For LiBr (rock salt), we search for the pressure at which the heat capacity at 300 K equals 22.7 J/(K·mol of atoms) within 0.2 J/(K·mol of atoms). All runs use PBEsol in VASP 6.6.1. Only 0, 5, 10 and 15 GPa are available as settings for the runs.

The search begins at 0 GPa, which gives 25.3 J/(K·mol of atoms).

We start at the end of the available settings, and the value comes out too high. The remaining settings all lie on one side, so we take 5 GPa next and find 23.5 J/(K·mol of atoms).

The value approaches the target without reaching it, so we run at 15 GPa. The result is 21.9 J/(K·mol of atoms).

A linear estimate puts the target at about 10.0 GPa. The closest available setting is 10 GPa, which yields 22.6 J/(K·mol of atoms).

We accept this result, since it falls within the tolerance around the target 22.7 J/(K·mol of atoms). The search ends after four runs.